Choosing the strain along [1-100] under uniaxial stress that gives Al2O3 (R-3c) its target band gap

Find the strain along [1-100] under uniaxial stress that brings the band gap of Al2O3 (R-3c) to 5.708 eV within 0.030 eV. Calculations use PBEsol in GPAW. The runs are restricted to 0, +1.5, +3 and +4.5 %, and no other settings are available.

A first calculation at 0 % yields 6.041 eV. The first run, at the outermost setting, gave a value that is too high. With that, the search can only move in one direction. Next comes +3 %, with a result of 5.701 eV. That is close enough to the target, so we stop here.